## Finding the strain along [001] under uniaxial stress that gives NaHO (P2_1/m) the band gap we want

Our task is to find the strain along [001] under uniaxial stress at which NaHO (P2_1/m) has a band gap of 4.947 eV, within 0.006 eV. We shall do this by running HSE06@PBE calculations in GPAW 26.7.0. Before these calculations, the crystal structures were relaxed with a different method, PBEsol. We are limited to a fixed set of settings here, namely -2.4, -1.2, 0, +1.2 and +2.4 %, so no other values can be chosen.

Starting at 0 %, we obtain 4.859 eV.

This is below the target. To see which way to move, we need a second run, so we try -2.4 % and get 4.947 eV. The result is close enough to the target value of 4.947 eV, so no further runs are needed.